The search runs over 9 crystals that contain germanium. The target minimum direct gap is 2.33 eV, within 0.10 eV. One candidate at a time gets an LDA calculation in GPAW. The geometries were fixed in advance. They had been relaxed with PBE. Each candidate comes with a known mean atomic mass. The table shows these values.

```json
[
  {"candidate": "TiGeO3", "structure": "Amm2", "mean atomic mass (u)": 33.7},
  {"candidate": "Si5Ge6Sn", "structure": "Pm", "mean atomic mass (u)": 57.9},
  {"candidate": "MgGeO3", "structure": "R-3", "mean atomic mass (u)": 29.0},
  {"candidate": "Zr3GeO8", "structure": "P2/m", "mean atomic mass (u)": 39.5},
  {"candidate": "Ge2Sn2Te3Se", "structure": "Cm", "mean atomic mass (u)": 105.6},
  {"candidate": "Sc2SiGeO7", "structure": "Cm", "mean atomic mass (u)": 27.5},
  {"candidate": "Si5GeN8", "structure": "I-4", "mean atomic mass (u)": 23.2},
  {"candidate": "Ge5SnN8", "structure": "R-3m", "mean atomic mass (u)": 42.4},
  {"candidate": "WSiGeS6", "structure": "P2", "mean atomic mass (u)": 53.0}
]
```

Here is a rule of thumb for crystals that contain germanium. When the mean atomic mass is higher, the minimum direct gap is mostly smaller. Earlier results support this, and we use it to choose.

First up is Ge5SnN8, which gives 1.00 eV.

We fell short. So we pick Si5GeN8, which has a lower mean atomic mass of 23.2 u. The result is 3.61 eV.

A linear estimate from the last two points says the mean atomic mass should be about 32.6 u. The closest remaining candidate is TiGeO3, with 33.7 u. Its result is 2.35 eV.

This is close enough to 2.33 eV. So this crystal is the one we wanted.